The task here is to find, among 13 films with (001) faces, a crystal whose ionisation energy is 8.130 eV within 0.100 eV. Each candidate is calculated in turn with PBE in GPAW 26.7.0.

Earlier calculations provide the mean nearest-neighbour distance of every candidate. These values are collected in the following table.

```
candidate,crystal structure,film,mean nearest-neighbour distance (Å)
InAs(001),Pa-3,3.8 Å,2.62
CdAs(001),Pbca,4.1 Å,2.56
ZnAs(001),Pbca,11.5 Å,2.45
AlN(001),rock salt,4.0 Å,2.04
RbI(001),–,"8 Å, Rb at the surface",3.66
GaAs(001),Pa-3,10.6 Å,2.45
AgCl(001),rock salt,8.4 Å,2.78
SiO2(001),–,"9 Å, O at the surface",1.61
ZrO2(001),I4_1/amd,13.5 Å,2.08
GeO2(001),P4_32_12,5.5 Å,1.73
AlGaS3(001),C2/m,20.6 Å,2.31
ZnSnO3(001),C2/m,12.0 Å,1.97
SiGeO4(001),P2_1/c,9.4 Å,1.75
```

Earlier results for films with (001) faces show that those with a larger mean nearest-neighbour distance mostly have a lower ionisation energy. We use this to guide the choice among the candidates. The search opens with InAs(001), which gives 5.315 eV. To raise the value, the next candidate is GeO2(001), with a smaller mean nearest-neighbour distance, namely 1.73 Å. Its result is 8.113 eV. The result agrees with the target within the tolerance, so the search ends with this crystal.